Search over pressure for a target density of W (bcc)

The density of W (bcc) should reach 19.80 g/cm³ within 0.04 g/cm³. The pressure is varied to find the point. Method: PBEsol, program: Quantum ESPRESSO. Calculations can be done for 0, 5, 10 and 15 GPa and for no other settings.

The first run is at 0 GPa. It gives 19.49 g/cm³. The value so far is too low. It is known that pressure raises the density. So the next setting is 10 GPa. It gives 20.06 g/cm³.

The last two points on a straight line give about 5.4 GPa for the target. The run goes to 5 GPa, the nearest option, and gives 19.78 g/cm³. This is within the tolerance. The search ends here.